# Searching crystals that contain aluminium for a wanted mean nearest-neighbour distance

Let's search 10 crystals that contain aluminium for one whose mean nearest-neighbour distance comes to 2.3902 Å, within 0.0300 Å, calculating one candidate at a time with PET-MAD-S 1.6 in UPET 0.3.1. Here is the mean atomic mass of each candidate, which is already known:

| candidate | structure | mean atomic mass (u) |
|---|---|---|
| Al2BAs3 | Imm2 | 48 |
| Al2Ga2Cu7 | P-6m2 | 58 |
| Y2TiAlN4 | P-42m | 39 |
| Sc3Al2N5 | R-3m | 26 |
| Sc4AlInN6 | C2/m | 34 |
| Al2GaBN4 | Pmm2 | 24 |
| AlB2P3 | I-4m2 | 24 |
| AlMo6Ge | Pm-3 | 84 |
| AlWBi | I4mm | 140 |
| Al2Ga2BiSb3 | Pmm2 | 96 |

Because earlier results for crystals that contain aluminium show a higher mean atomic mass mostly paired with a larger mean nearest-neighbour distance, the mean atomic mass guides which candidate to try. We start with Al2BAs3, whose mean nearest-neighbour distance comes out as 2.2233 Å. This undershoots. The search turns to Al2Ga2Cu7, whose mean atomic mass is higher at 58 u. The result is 2.4080 Å. So the search is over, since this crystal is the one being looked for.